Here the search is over 12 crystals of space group P-42m for an elastic constant C12 of 32.4 GPa, allowing 4.0 GPa. The calculations are done one at a time with PET-OMat-S in UPET. For each candidate we already have the volume per atom from earlier calculations:

```
candidate   volume per atom (Å³)
GeSnC6                      9.59
ZnIn2S4                    24.75
Al4SbAs2P                  24.40
Al2GaInN4                  12.14
Si14GeSn                   21.39
AlGa2AsN4                  12.46
Cu2AuAsSe4                 23.59
Ga2NiTe4                   29.66
Mn4H5                       7.61
ScAl2GaN4                  11.91
Zr4H5                      11.85
YAl2GaN4                   12.71
```

In crystals of space group P-42m, the volume per atom and elastic constant C12 have tended to move in opposite directions in earlier results: a larger volume per atom mostly means a lower elastic constant C12. That guides the search. For the first calculation I took Mn4H5. The result is 86.9 GPa. The value is above the target. A crystal with a larger volume per atom is needed, so I took Si14GeSn (volume per atom of 21.39 Å³), and it gives 52.7 GPa. The linear estimate from the last two results is a volume per atom of roughly 29.57 Å³. Ga2NiTe4, with 29.66 Å³, is the closest of those left, and its result is 25.6 GPa. Too low, so the next choice is ZnIn2S4, whose volume per atom is smaller at 24.75 Å³. The result is 31.8 GPa. With this result the crystal counts as a match for 32.4 GPa, and no further candidates need to be checked.